We look for a crystal among 10 crystals that contain hafnium whose band gap is 1.738 eV, to within 0.100 eV. Each candidate is calculated in turn, using PBEsol in VASP 6.6.1. Structural relaxation was done separately, using PBE. The following table gives the mean atomic mass of all candidates. These values were available before the search.

| candidate | mean atomic mass (u) |
|---|---|
| Hf4Ni7Ge6 (Im-3m) | 91.8 |
| HfTiS4 (Pc) | 59.1 |
| Hf3O8 (Cmmm) | 60.3 |
| ZrHf3Si4S4 (I4mm) | 72.3 |
| ZrHf4Ta3Si8 (Pmm2) | 98.3 |
| HfSnO4 (P-4m2) | 60.2 |
| Sr2HfTiO6 (I4/m) | 49.8 |
| Zr3HfS8 (P-4m2) | 59.1 |
| ZrHf (WC type) | 134.9 |
| La2HfPbO6 (R-3) | 76.0 |

Earlier results for crystals that contain hafnium show that those with a higher mean atomic mass mostly have a smaller band gap. This trend guides the choice of candidates.

First, Hf3O8 is calculated. The result is 0.000 eV.

The value is below the target. The next candidate needs a lower mean atomic mass. Sr2HfTiO6 has 49.8 u and gives 2.612 eV.

The result exceeds the target. So we choose HfSnO4, whose mean atomic mass is higher at 60.2 u. Its result is 1.675 eV.

This matches the target of 1.738 eV within the tolerance. It is the crystal that was sought.